Here we search among 13 crystals of space group R3m for a band gap of 0.74 eV. A result within 0.07 eV counts as a match. We calculate the candidates one after another with LDA in GPAW. The crystal structures used here were relaxed beforehand with a different method, PBEsol.

For each candidate, the mean atomic mass is already available. The table below lists it.

```
candidate,mean atomic mass (u)
ZnBeTeSe,70.24
MgPbTeSe,109.52
ZnSnSeS,73.78
HfVMoC2,69.88
GaAlAs2,61.64
SiGeSn2,84.53
HfSiGe4N8,43.51
KVSe2,62.00
ScZnInO4,41.31
GaSbP2,63.36
GaInO3,46.51
WMoC,97.27
Mg2AsI,62.61
```

Earlier results for crystals of space group R3m show that those with a higher mean atomic mass mostly have a smaller band gap. We can use this to guide our choice among the candidates.

We start with GaInO3, whose band gap comes out as 1.33 eV.

To bring the value down, a crystal with a higher mean atomic mass is needed. Mg2AsI, with a mean atomic mass of 62.61 u, gives 0.49 eV.

If we draw a straight line through the last two results, it reaches the target at a mean atomic mass of roughly 57.82 u. The closest remaining candidate is GaAlAs2 (61.64 u), which gives 0.74 eV.

This lies close enough to 0.74 eV, so the search ends with this crystal after three runs.